# Finding the biaxial strain in its plane that gives CdI2 (single layer) a desired ionisation energy

For CdI2 (single layer), the biaxial strain in its plane is sought at which its ionisation energy comes to 6.49 eV, within 0.01 eV, by means of PW91 calculations performed with Quantum ESPRESSO. Calculations are available only at -2, -1, 0, +1 and +2 %, so the answer can be given only in terms of these settings.

The first setting tried is +2 %, which gives 6.57 eV. The opening run used a setting at the limit of the range, and its value turned out to be too high. This left only one side of the range open, so the search moved on to +1 %, where the value was 6.51 eV. The last step went in the right direction but not far enough, so the next run is made further on, at 0 %, giving 6.45 eV. At this point the search stops without success. The results for 0 % and +1 % enclose the target of 6.49 eV, yet these neighbouring settings both miss the tolerance. Of the two, +1 % comes closest with 6.51 eV, and a linear estimate between them puts the target at approximately +0.7 %.